The question was at which strain along [100] under uniaxial stress the mean nearest-neighbour distance of MnFeNi (Fmm2) reached 2.4723 Å, within 0.0010 Å. I answered it with calculations using PBE in the unnamed code. The calculations could only be run at -1, 0, +1 and +2 %.

Starting at 0 %, I got 2.4688 Å.

With the result too low, I used the fact that stretching a crystal usually moves its atoms apart to pick the side of the next step. +1 % gave 2.4756 Å. I stopped once it was clear that no setting would work. 0 % and +1 % are neighbours, and their results enclosed 2.4723 Å, but neither came within the tolerance. A straight line through the two results crosses the target at about +0.5 %. The closest actual result was 2.4756 Å, for +1 %.